A crystal with a set volume per atom among crystals of space group R3m

Goal: among 15 crystals of space group R3m, one with a volume per atom of 22.6 Å³, within 0.9 Å³. Candidates run one by one with PBEsol in VASP 6.6.1. Candidates and their known mean atomic mass:

| candidate | mean atomic mass (u) |
|---|---|
| Al2BiP | 73.48 |
| AlGaIn2P4 | 56.28 |
| Al5B2As5P2 | 42.36 |
| Al2Sb5As5P2 | 78.52 |
| In8As5P3 | 86.63 |
| InAgBr2 | 95.62 |
| Mg4CdTe5 | 84.76 |
| CoCu2Pt | 95.28 |
| Zn2Al2CdO6 | 35.74 |
| Y2Al2Ga3N7 | 38.50 |
| MgCdGe2O4 | 43.25 |
| Mg3AlGaO6 | 24.15 |
| BiSbTe2S | 123.60 |
| MgSnO2 | 43.75 |
| AlGaSbAs | 73.35 |

In earlier results for crystals of space group R3m, the volume per atom is mostly larger when the mean atomic mass is higher. This is used to pick candidates. Beginning with InAgBr2, the result is 35.3 Å³. To bring the result down, AlGaIn2P4 was tried, having a lower mean atomic mass of 56.28 u. It gives 22.8 Å³. This crystal lies within tolerance of the target, and the search is complete.